The aim was to find the biaxial strain in the (100) plane at which the volume per atom of TaNbMo2P4 (Imm2) reached 15.373 Å³, within 0.030 Å³. This was answered with PBE calculations in VASP 6.6.1. Runs were possible only at the following settings: -1.6, -0.8, 0, +0.8 and +1.6 %.

The search began at 0 %, which gave 15.221 Å³. The next setting, +1.6 %, was chosen on the side indicated by the fact that stretching a crystal usually gives it more volume, as the value so far was too low. It gave 15.503 Å³. A linear estimate from the last two runs put the target at about +0.86 %. The run was made at +0.8 %, the nearest available, and gave 15.359 Å³. This was close enough to 15.373 Å³, and the search was closed after three runs.